A crystal with a formation energy of -1.20 eV/atom, within 0.10 eV/atom, was searched for among 14 crystals that contain zirconium. To this end, the formation energy was computed with MACE, using MACE-MPA-0, for one candidate at a time.

Below, the mean nearest-neighbour distance known from earlier calculations is tabulated for each of the candidates.

| candidate | mean nearest-neighbour distance (Å) |
|---|---|
| La2ZrPbO6 (P4/mmm) | 2.250 |
| Zr2HfTiSe8 (Pmm2) | 2.730 |
| ZrSiSn2O8 (Cmm2) | 1.925 |
| Zr2HfTaN4 (P-6m2) | 2.250 |
| ZrTa2C3 (I4/mmm) | 2.227 |
| Zr2HfTiS8 (P-4m2) | 2.522 |
| ZrHfPb2O6 (I4/m) | 2.210 |
| LiLaZrHfO6 (I-4) | 2.169 |
| Sr2ZrHfO6 (P4/mmm) | 2.248 |
| ZrTiO4 (P2/c) | 1.969 |
| ZrSO (I-4m2) | 2.269 |
| ZrCu2Ag (Heusler) | 2.754 |
| ZrTiSi2 (Pmc2_1) | 2.528 |
| Zr2InSi (P6_3/mmc) | 2.743 |

Candidates were selected with the help of earlier results for crystals that contain zirconium, which show that a larger mean nearest-neighbour distance mostly coincides with a higher formation energy.

Initially, La2ZrPbO6 was calculated, and its formation energy was found to be -2.48 eV/atom.

This result is too low, so a crystal with a larger mean nearest-neighbour distance was chosen next: ZrTiSi2, whose mean nearest-neighbour distance is 2.528 Å. It gave -0.82 eV/atom.

Fitting a straight line to the last two results pointed to a mean nearest-neighbour distance of about 2.464 Å. Next was Zr2HfTiS8, with 2.522 Å, the nearest available. Result: -1.21 eV/atom.

This crystal matches the target of -1.20 eV/atom within the tolerance and was accordingly taken as the result of the search.